**Finding the right biaxial strain in the (001) plane for a chosen mean nearest-neighbour distance in K2PtBr4 (P4/mmm)**

The question here is which biaxial strain in the (001) plane brings the mean nearest-neighbour distance of K2PtBr4 (P4/mmm) to 2.742 Å, within 0.001 Å. We answer it with LAK calculations in VASP 6.6.1. The choice is limited to the settings that can actually be calculated, namely -2, -1, 0, +1 and +2 %.

At -2 %, the first calculation comes out at 2.731 Å. Physics gives a clear hint here, since stretching a crystal usually moves its atoms apart. As the value so far is too low, the next step is 0 %, which yields 2.742 Å. That is close enough, and the search ends.